Using Quantum ESPRESSO and LDA, a series of runs was performed on LiGaO2 (P4/mmm) to locate the strain along [001] under uniaxial stress at which its transverse strain equals 0.376 % within 0.040 %. Runs can be carried out at -1.6, -0.8, +0.8 and +1.6 % and at no other settings.

A first calculation at +0.8 % gives a value of −0.183 %. So far the value is too low. It is known that a crystal that is stretched in one direction usually shrinks across it. The search therefore continues with −0.8 %, and the result is 0.193 %. Fitting a straight line to the two most recent points suggests about −1.58 %. The closest setting that can be used is −1.6 %, where the result is 0.395 %. The search ends at −1.6 %, where the value of 0.395 % meets the target. In total, three runs were needed.

The following table gives all runs described above, in the order in which they were made.

\begin{tabular}{lr}
\hline
strain (\%) & transverse strain (\%) \\
\hline
0.8 & -0.183 \\
-0.8 & 0.193 \\
-1.6 & 0.395 \\
\hline
\end{tabular}